For GaN (zinc blende), what thickness of a film with (110) faces gives a minimum direct gap of 3.26 eV within 0.01 eV? Calculations with GLLB-SC, done in GPAW, will tell us. Before these calculations, the structures had been relaxed with another method, PBEsol. Runs were not possible at arbitrary settings. We could use 6.4, 7.9, 9.5 and 11.1 Å and no others.

The first run, at 11.1 Å, gives 3.19 eV.
With the starting setting at one extreme and its result too low, the remaining options all lay in one direction. Following that direction, 7.9 Å was run next and gave 3.28 eV.
The results at 7.9 Å and 11.1 Å bracket the target. A run at 9.5 Å, between the two, gives 3.26 eV.
This result meets the target within the tolerance, so we stopped the search at this point.